I look for a formation energy of -2.318 eV/atom, within 0.080 eV/atom, among 11 crystals that contain fluorine. The calculations are done with rev-vdW-DF2 in VASP, one crystal at a time.

For each candidate the volume per atom is already available from earlier calculations. I list them here.

```
candidate  structure  volume per atom (Å³)
Li2MgCuF6     P4/mmm                 12.03
MgGeF4        Pmn2_1                 11.85
LiBiNF          P3m1                 16.39
MnSb2F12         P-1                 13.84
Ge2OF2          C2/m                 16.23
Ge2AsF        Pmn2_1                 20.62
Pb2AsF          Pmmn                 25.31
SnPbNF          Pmm2                 18.94
WSbF           P-6m2                 18.00
CaSnI2F2        P4mm                 24.80
SrBiS2F       P4/nmm                 22.83
```

I rely on a pattern seen earlier for crystals that contain fluorine: those with a larger volume per atom mostly show a higher formation energy. The first candidate is Ge2OF2. It gives -1.855 eV/atom. Since the value lies above the target, I choose a crystal with a smaller volume per atom. This is MnSb2F12 (13.84 Å³), which gives -2.348 eV/atom. This is near enough to -2.318 eV/atom, and I take this crystal as the one sought.